**Worked exercise: searching crystals of two elements for a given minimum direct gap**

The task is to find, among 15 crystals of two elements, a crystal with a minimum direct gap of 1.428 eV, within 0.300 eV. The minimum direct gap is computed for one candidate after another, using HSEsol in VASP 6.6.1. The crystal structures were relaxed beforehand with PBEsol.

We already have the mean atomic mass for each crystal. It is shown in the table.

| candidate | mean atomic mass (u) |
|---|---|
| AlN (rock salt) | 20.5 |
| LiCl (rock salt) | 21.2 |
| TiGe (zinc blende) | 60.2 |
| SnC (P3m1) | 65.4 |
| HfO2 (P4_2/nmc) | 70.2 |
| Sn3N4 (P6_3/m) | 58.9 |
| MgCl2 (Pnnm) | 31.7 |
| Al2O3 (C2/m) | 20.4 |
| Na3Bi (P6_3/mmc) | 69.5 |
| ZnTe (wurtzite) | 96.5 |
| PbSe (rock salt) | 143.1 |
| GeO2 (I4_1/amd) | 34.9 |
| FeF2 (rutile) | 31.3 |
| GeC (R-3m) | 42.3 |
| MgO (wurtzite) | 20.2 |

We can use a trend found in earlier results for crystals of two elements. In these crystals, the minimum direct gap is mostly smaller where the mean atomic mass is higher. That guides our choice.

1. Step 1: calculate TiGe. The result is 0.636 eV.
2. This is too low. So we choose a crystal with a lower mean atomic mass: GeC, with 42.3 u. It gives 2.568 eV.
3. A straight line through the last two results puts the target at a mean atomic mass of about 52.9 u. Of the remaining crystals, Sn3N4 comes nearest, with 58.9 u. It gives 1.312 eV.

The tolerance is met. We have found the crystal after three runs.